**Crystals of space group Cm that contain phosphorus screened by formation energy**

Which of 13 crystals of space group Cm that contain phosphorus has a formation energy of -0.17 eV/atom, within 0.02 eV/atom? We calculate the formation energy with AM05 in SIESTA, one candidate at a time. Earlier calculations provide the volume per atom of all candidates, listed here.

\begin{tabular}{lr}
\hline
candidate & volume per atom (Å³) \\
\hline
Al5AsP4 & 21.21 \\
GaIn2AsP2 & 25.01 \\
GaSb2AsP2 & 28.09 \\
TaNb2P2C & 14.22 \\
Al2AsP & 22.00 \\
Ga5AsP4 & 21.02 \\
Ga2In6SbAsP6 & 25.94 \\
Ga6In2SbAsP6 & 23.22 \\
AlGa3Bi3P & 29.15 \\
In5AsP4 & 26.51 \\
Ga2AsP & 21.88 \\
In8SbAsP6 & 27.41 \\
Ga8SbAsP6 & 21.86 \\
\hline
\end{tabular}

The choice is guided by earlier results for crystals of space group Cm that contain phosphorus, in which a larger volume per atom mostly goes with a higher formation energy.

GaIn2AsP2 is the first candidate. Its result is -0.23 eV/atom.

Since the result is below the target, the next candidate should have a larger volume per atom. We choose Ga2In6SbAsP6 (25.94 Å³), which gives -0.21 eV/atom.

We next take GaSb2AsP2, whose volume per atom of 28.09 Å³ is closest to the linear estimate of 27.80 Å³ from the last two results. It gives 0.10 eV/atom.

A linear estimate from the last two results places the target near a volume per atom of 26.22 Å³. The nearest remaining candidate is In5AsP4 (26.51 Å³), which yields -0.22 eV/atom.

From a straight line through the two most recent results, the target corresponds to a volume per atom of about 26.76 Å³. The closest remaining crystal is In8SbAsP6 (27.41 Å³), with a result of -0.18 eV/atom.

With this result inside the tolerance, the search stops here, after five runs.